Using r2SCAN in VASP, we work through 14 crystals that contain ruthenium, one at a time, in search of a density of 8.018 g/cm³ within 0.200 g/cm³.

The mean atomic mass of each candidate is already known and appears in the following table.

<table>
<tr><th>candidate</th><th>structure</th><th>mean atomic mass (u)</th></tr>
<tr><td>LuRu2Si2</td><td>I4/mmm</td><td>87</td></tr>
<tr><td>FeRu2Sn</td><td>Heusler</td><td>94</td></tr>
<tr><td>V2MnRuO6</td><td>R3</td><td>35</td></tr>
<tr><td>NbRuAs</td><td>half-Heusler</td><td>90</td></tr>
<tr><td>Al6NiPt3Ru2</td><td>Cm</td><td>84</td></tr>
<tr><td>RhRu</td><td>P-3m1</td><td>102</td></tr>
<tr><td>RuMoN2</td><td>P6_3/mmc</td><td>56</td></tr>
<tr><td>Al3NiCuRu</td><td>Amm2</td><td>51</td></tr>
<tr><td>Al6Co2NiRu3</td><td>Cmmm</td><td>53</td></tr>
<tr><td>AlRu</td><td>CsCl type</td><td>64</td></tr>
<tr><td>ZrRu3Si2Ge2</td><td>Pm</td><td>74</td></tr>
<tr><td>FeRuBi2O6</td><td>Cm</td><td>67</td></tr>
<tr><td>TiRu2Sn</td><td>Heusler</td><td>92</td></tr>
<tr><td>AgRu5WMo</td><td>Amm2</td><td>112</td></tr>
</table>

Earlier results establish a rule that holds for crystals that contain ruthenium: the mean atomic mass and the density mostly rise together. This rule steers the search. Our first calculation, for FeRu2Sn, gives a density of 10.549 g/cm³. We continue with AlRu, whose mean atomic mass is lower at 64 u, because the last result is too high. This yields 8.000 g/cm³. The value lies within the tolerance, so this is the crystal in question and no further candidates need checking.